## Crystals of space group P6_3/mmc that contain sulfur: finding a crystal by its density

Task: pick out, from 9 crystals of space group P6_3/mmc that contain sulfur, one with a density of 2.2 g/cm³ (within 0.1 g/cm³). The density comes from r2SCAN runs in VASP, one crystal per run.

For each candidate we already have the mean atomic mass:

```
candidate  mean atomic mass (u)
MoS2                      53.36
WS2                       82.65
BeS                       20.54
GaS                       50.89
ZnS                       48.72
S                         32.06
MgS                       28.18
As2S                      60.63
Si2S                      29.41
```

Earlier work on crystals of space group P6_3/mmc that contain sulfur helps here. In those crystals, the density mostly rises as the mean atomic mass rises. So we pick candidates accordingly.

1. First up is BeS, with a result of 1.9 g/cm³.
2. The result is below the target. We move to MgS, with a higher mean atomic mass of 28.18 u. Its result is 2.2 g/cm³.

That is the crystal we wanted. It took two runs.